Searching among crystals that contain indium for a given transverse speed of sound

The question was which of 8 crystals that contain indium would reach a transverse speed of sound of 2.842 km/s, to within 0.040 km/s. To answer it, the transverse speed of sound was calculated for one candidate after another with PET-OMat-S, using UPET. The mean atomic mass of each candidate was already known and is listed in the following table.

```
candidate            mean atomic mass (u)
AlIn2Cu3O6 (C2/m)                      45
In7As6P (R3)                           92
MgIn3Pt2 (R3m)                        126
InCuTeS (Cc)                           85
Al2GaIn4B3Sb10 (C2)                    92
InNi2Cu (I4/mmm)                       74
MnAlInNi (P4mm)                        64
MnInNiCu (P4/nmm)                      73
```

For crystals that contain indium, earlier results had shown that a higher mean atomic mass mostly went with a lower transverse speed of sound. The next candidate was chosen with this in mind. For the first candidate, In7As6P, the transverse speed of sound was 2.261 km/s. This was too low, so a crystal with a lower mean atomic mass was chosen next: MnAlInNi, whose mean atomic mass was 64 u. It gave 2.817 km/s. The result was within the tolerance, so this crystal was the one looked for.